The strain along [001] under uniaxial stress at which the density of SrGe2PbO6 (P4/mmm) reaches 7.608 g/cm³, within 0.005 g/cm³, was determined from PBEsol calculations performed with CP2K. The available settings are restricted to 0, +0.75, +1.5 and +2.25 %.

A value of 7.623 g/cm³ resulted from the initial run at 0 %. The value obtained so far was too high. Since stretching a crystal usually lowers its density, the search moved to +0.75 %, which gave 7.597 g/cm³. The search ends without a suitable setting. The target of 7.608 g/cm³ lies between the results for the neighbouring settings 0 % and +0.75 %, but neither of them is within the tolerance. The closest result, 7.597 g/cm³, is obtained with +0.75 %. Linear interpolation between the two results places the target at approximately +0.43 %.